A screen of crystals of space group C2/m by mean nearest-neighbour distance

The aim is to find, among 12 crystals of space group C2/m, a crystal with a mean nearest-neighbour distance of 2.7202 Å within 0.0500 Å. Candidates are calculated one after another with LDA in SIESTA. The known values of the mean atomic mass for all candidates are as follows.

\begin{tabular}{lr}
\hline
candidate & mean atomic mass (u) \\
\hline
TaTe2 & 145.4 \\
MgZn2C3N6 & 22.9 \\
TiNb4CN4 & 48.8 \\
TaWSi4 & 79.5 \\
Sc4AlN5 & 27.7 \\
Si3GeO8 & 23.7 \\
ScB3N4 & 16.7 \\
TiW4 & 156.6 \\
Pb4Te3Se & 161.3 \\
Ba2TaBiO6 & 76.1 \\
Al4CoCu & 38.4 \\
In2Si2O7 & 36.2 \\
\hline
\end{tabular}

The choice here is guided by earlier results for crystals of space group C2/m: a higher mean atomic mass mostly comes with a larger mean nearest-neighbour distance.

1. Calculating Al4CoCu first gives a mean nearest-neighbour distance of 2.5249 Å.
2. The result lies below the target. The next candidate therefore has a higher mean atomic mass: TiNb4CN4, at 48.8 u, which gives 2.1385 Å.
3. The rule of thumb did not hold for TiNb4CN4, whose result lies further from the target. The mean atomic mass alone does not decide the outcome, and the search continues. To bring the value up, the search moves to a higher mean atomic mass. With 79.5 u, TaWSi4 is chosen, and it gives 2.6156 Å.
4. To bring the value up, the search moves to a higher mean atomic mass. With 156.6 u, TiW4 is chosen, and it gives 2.6900 Å.

That matches the target of 2.7202 Å, so this is the crystal that was sought.